Screening crystals of space group Pm that contain sulfur for mean nearest-neighbour distance

The aim is a crystal among 12 crystals of space group Pm that contain sulfur whose mean nearest-neighbour distance is 2.5876 Å, within 0.0100 Å. The mean nearest-neighbour distance is obtained with rev-vdW-DF2 in VASP for one candidate after another.

The table lists the known mean atomic mass of every candidate.

```
candidate     mean atomic mass (u)
Sn8TeSe5S2                   96.02
TaSnSe2S2                    86.95
Pb8TeSe5S2                  140.26
Mo4Se7S                      80.72
Sn8Te2Se5S                  101.99
ReMo3Se3S5                   72.61
NbW3Se7S                    102.44
WMo3Te3Se3S2                 96.29
ScTaS6                       52.28
Ge8TeSe5S2                   72.98
Pt4Te3Se4S                  125.92
Ge7SnSe5S3                   69.88
```

Earlier data on crystals of space group Pm that contain sulfur show that the mean nearest-neighbour distance is mostly larger where the mean atomic mass is higher. This holds for crystals of space group Pm that contain sulfur and directs the search.

The first candidate is NbW3Se7S, with a mean nearest-neighbour distance of 2.5516 Å.

This is too low, so a crystal with a higher mean atomic mass is next: Pt4Te3Se4S, at 125.92 u. It gives 2.5819 Å.

This crystal satisfies the target, and no further candidates are needed.